Which of the 8 crystals of three elements has a minimum direct gap of 0.523 eV, within 0.100 eV, is found by calculating candidates in turn with PBEsol in FLEUR. Before these calculations, the structures were relaxed with PBE.

The table below gives the known mean atomic mass of each candidate.

| candidate | structure | mean atomic mass (u) |
|---|---|---|
| ZnSiO3 | R-3 | 28.29 |
| LuAlN2 | I4_1/amd | 57.49 |
| Al3InSb4 | R3m | 85.35 |
| LiNbO3 | R-3 | 29.57 |
| NaLi7O4 | P-43m | 11.30 |
| YAlO3 | I4/mcm | 32.78 |
| K2SnCl6 | Fm-3m | 45.51 |
| ScInO3 | R-3c | 41.55 |

Among crystals of three elements, a higher mean atomic mass has mostly gone with a smaller minimum direct gap in earlier results. The search uses this as a guide. The search begins with ZnSiO3, which gives 3.738 eV. Too high. Next is a crystal with a higher mean atomic mass, namely Al3InSb4 (85.35 u), which gives 0.520 eV. This is the crystal that was looked for. The search took two runs.